The aim of this series is to determine at which strain along [100] under uniaxial stress the volume per atom of Ta2W (Fmmm) reaches 16.851 Å³, within 0.005 Å³. Calculations with PBEsol in Quantum ESPRESSO 7.5 are used to answer this. The runs are restricted to -0.75, 0, +0.75 and +1.5 %, and no other settings are available.

The initial run was made at 0 % and produced 16.881 Å³.

The value obtained so far is too high. Since stretching a crystal usually gives it more volume, the next run was made at -0.75 %, which gives 16.850 Å³. The tolerance is met, and the search is accordingly closed.